To find which of 10 lead-doped crystals that contain nitrogen reached a change in volume per atom of 1.85 %, within 0.10 %, candidates were calculated singly with MACE-MPA-0+D3(BJ) in MACE.

The table below shows the distance to the site's neighbours for every candidate, taken from earlier calculations.

| candidate | crystal structure | defect | mean distance to neighbours (Å) |
|---|---|---|---|
| Zn2GaNO2 | Cmc2_1 | Pb-doped, cell of 36 atoms | 2.2627 |
| GaN | zinc blende | Pb-doped, cell of 54 atoms | 2.1648 |
| Al2In3As4N | R3m | Pb-doped, cell of 30 atoms | 2.7146 |
| Y2Sc3In2N7 | Imm2 | Pb-doped, cell of 28 atoms | 2.4575 |
| ScGaN2 | R-3m | Pb-doped, cell of 28 atoms | 2.3208 |
| Ga6AsN5 | P31m | Pb-doped, cell of 36 atoms | 2.2906 |
| ScAl2InN4 | I-4 | Pb-doped, −1% biaxial strain in the (001) plane, cell of 32 atoms | 2.2312 |
| Li16Nb2N8O | R-3 | Pb-doped, cell of 27 atoms | 2.7777 |
| InAlN2 | P3m1 | Pb-doped, cell of 36 atoms | 2.2029 |
| GaInN2 | R-3m | Pb-doped, cell of 28 atoms | 2.4417 |

For lead-doped crystals that contain nitrogen, earlier results suggested that a larger distance to the site's neighbours usually meant a larger change in volume per atom, so the search followed that lead.

The search began with Pb-doped Li16Nb2N8O, which gave 16.78 %.

That was too high, so the next candidate had a smaller distance to the site's neighbours: Pb-doped GaN, with 2.1648 Å. It gave 1.86 %.

With that result, the search had found its crystal after two runs.